## Finding the pressure that gives YCd4SbO4 (P4/mmm) a wanted minimum direct gap

Using r2SCAN in VASP 6.6.1, the minimum direct gap of YCd4SbO4 (P4/mmm) is calculated at several values of the pressure until it comes to 0.320 eV, within 0.020 eV. The crystal structures were relaxed beforehand with PBE, a different method from the one used for these values. Possible runs are restricted to the settings 0, 2.5, 5 and 7.5 GPa.

At 0 GPa the result is 0.183 eV. First run: extreme setting, value too low. Only the settings on one side remain, so 2.5 GPa comes next. Result: 0.334 eV. With this, the target 0.320 eV is met within the tolerance. The search is complete. Exactly 0.320 eV would correspond to about 2.27 GPa, interpolated between the runs.